Search over the share of Ni replaced by Pd for Ni (fcc), target longitudinal speed of sound 5.05 km/s, tolerance 0.08 km/s. Method PBEsol, program unnamed. Available settings for the runs: 0, 25, 50, 75 and 100 %. No other values can be run.

At 100 % the first run gives 4.74 km/s. The starting setting was the end of the available range, and its value was too low. The search can move in one direction only. Next: 75 %, giving 5.09 km/s. The target was 5.05 km/s, and this result is within tolerance. Done. For exactly 5.05 km/s, interpolation gives about 77.9 %.